On the biaxial strain in the (10-10) plane required for a given volume per atom of AlAgS2 (P3m1)

For AlAgS2 (P3m1), the biaxial strain in the (10-10) plane is sought at which the volume per atom comes to 17.755 Å³, within 0.020 Å³. Each run is a calculation with PBEsol in VASP 6.6.1. The set of settings at which calculations were possible is limited to -1, -0.5, 0, +0.5 and +1 %.

At 0 %, the initial run yields 17.859 Å³. The value obtained so far is too high. Since stretching a crystal usually gives it more volume, the next run uses −0.5 %, which gives 17.756 Å³. Since this agrees with the target of 17.755 Å³ to within the tolerance, the search concludes after two runs.